Calculations with PBE, performed in VASP, are used to find the pressure at which W2SO9 (Cmmm) has a mean nearest-neighbour distance of 1.775 Å, allowing a deviation of 0.001 Å. Calculations are available only at the settings 0, 1.5, 3 and 6 GPa.

Starting at 0 GPa, the calculation produces 1.779 Å. It is established that pressure usually brings the atoms closer together. Since the value so far is too high, the search moved to 3 GPa, where the calculation gave 1.771 Å.

A straight line fitted to the previous two runs crosses the target at about 1.5 GPa. The next calculation uses the closest available setting, 1.5 GPa, and yields 1.775 Å. The run at 1.5 GPa gives 1.775 Å, which is close enough to 1.775 Å. The search ends after three runs.